Target: a Young's modulus of 329.97 GPa, within 10.00 GPa. The candidates are 11 crystals that contain molybdenum. We run PET-OMAD-S calculations in UPET, one crystal after another. The table below shows the formation energy for each candidate. These values come from earlier calculations.

```
candidate            formation energy (eV/atom)
HfMo2CN2 (P3m1)                          -0.634
Ti4MoN5 (R-3m)                           -1.630
ZrNb2Mo3N6 (P3m1)                        -0.932
NbMo3 (P2/m)                             -0.057
WMo3N4 (P-3m1)                           -0.536
V2Mo (cubic Laves)                        0.000
Ti2Mo2CN3 (R3m)                          -1.005
Mo2Si3Ge (Aem2)                          -0.495
ZrNb3Mo2N6 (P3m1)                        -1.031
W2MoSi6 (Immm)                           -0.496
TaWMo2Si4Ge4 (Imm2)                      -0.336
```

Among crystals that contain molybdenum, a higher formation energy mostly goes with a lower Young's modulus. This comes from earlier results. It helps us pick the next candidate.

First up is W2MoSi6, with a Young's modulus of 393.29 GPa. This is too high. So we pick a crystal with a higher formation energy: NbMo3, at -0.057 eV/atom. It gives 216.21 GPa. Drawing a straight line through the last two results gives a formation energy of about -0.339 eV/atom. We pick TaWMo2Si4Ge4, whose formation energy of -0.336 eV/atom is closest. It gives 328.03 GPa. This crystal matches the target within the tolerance. The search is done.